Which biaxial strain in the (001) plane gives Hf2SiGeO8 (I-4) a minimum direct gap of 5.110 eV? The tolerance is 0.010 eV. Runs with r2SCAN in GPAW 26.7.0 settle this. The permitted settings are 0, +0.5, +1 and +1.5 %. Runs at other settings are not possible.

A first calculation at +0.5 % yields 5.288 eV.

The result is too high. A second point is needed to find the direction. At +1 % the value is 5.197 eV.

Drawing a straight line through the last two results gives about +1.48 %. The closest setting available is +1.5 %. It yields 5.105 eV.

The tolerance is met. The search is complete after three runs.